# Finding the strain along [100] under uniaxial stress at which Al3As2P (I-4m2) has the required band gap

Calculations with PBEsol in GPAW serve to determine the strain along [100] under uniaxial stress at which Al3As2P (I-4m2) reaches a band gap of 1.30 eV, within 0.01 eV. The accessible settings are limited to 0, +0.75, +1.5 and +2.25 %, and no intermediate values can be run.

The search starts at 0 %, which gives 1.33 eV. With the first run at the end of the available range and its result too high, all remaining candidates lie on one side. +1.5 % is tried next and gives 1.25 eV. Next, a linear estimate through the last two runs gives about +0.56 %, so the run is made at +0.75 %, the nearest available. It gives 1.29 eV. Here the result falls within the tolerance, which concludes the search.